The question is at which strain along [010] under uniaxial stress the uniaxial stress of CoNiPdSi6 (Imm2) reaches -1.4 GPa, within 0.1 GPa. I answer it with PBEsol calculations in SIESTA 5.4.2. I can run the calculations at -1.6, -0.8, +0.8 and +1.6 % and at no other settings.

The first result, at +1.6 %, is 1.5 GPa. At this point the result is too high, and more stretching needs more tensile stress. That points to -0.8 %, and the run there gives -0.7 GPa.

Drawing a straight line through the last two results, I expect the target near -1.56 %. I run the nearest available setting, -1.6 %, and get -1.4 GPa. This lies within the tolerance, so I stop the search.